# Tuning the mean nearest-neighbour distance of Li6BiP (P-6m2) through the biaxial strain in the (0001) plane

The aim of this part of the work was to locate the biaxial strain in the (0001) plane for which the mean nearest-neighbour distance of Li6BiP (P-6m2) equals 2.5611 Å within a tolerance of 0.0020 Å. The calculations were carried out with PBEsol in SIESTA. Since runs are possible only at -1.5, -0.75, 0, +0.75 and +1.5 %, the answer is restricted to these values.

We began at +0.75 %, where the calculation yields 2.5700 Å. It is known that stretching a crystal usually moves its atoms apart. As the current result was too high, this pointed to 0 % as the next setting, and the run there gave 2.5624 Å. This value lies within the tolerance, so the search was complete after two runs.